## GaAlN2 (P4/mmm): the pressure that gives a chosen minimum direct gap

At which pressure does the minimum direct gap of GaAlN2 (P4/mmm) reach 2.402 eV, within 0.030 eV? Calculations with PBEsol in FLEUR answer this. Calculations can be done at 0, 5, 10 and 20 GPa and at no other setting.

A first calculation at 0 GPa yields 2.216 eV. A value that is too low at the outermost setting leaves a single direction open. The search therefore continues with 10 GPa and obtains 2.558 eV. A linear estimate from the last two runs puts the target at about 5.4 GPa. The nearest available setting, 5 GPa, gives 2.394 eV. This is within the tolerance, and the search ends.